Problem: at which biaxial strain in the (111) plane does the phonon-limited electron mobility at 300 K of ZnTe (zinc blende) reach 1405.98 cm²/(V s), within 3.00 cm²/(V s)? Calculations with PBEsol in Quantum ESPRESSO answer this. For the mobility, the bands were fitted to HSE06 in VASP, and the electron–phonon couplings come from a GGA in Quantum ESPRESSO. Only the following settings are available: -0.5, 0, +0.5 and +1 %.

At 0 %, the first run gives 1418.48 cm²/(V s).

One run cannot tell which way lowers the value, so the next is at +0.5 %. It gives 1406.63 cm²/(V s).

Here the result meets the target of 1405.98 cm²/(V s) within the tolerance, and the search is finished.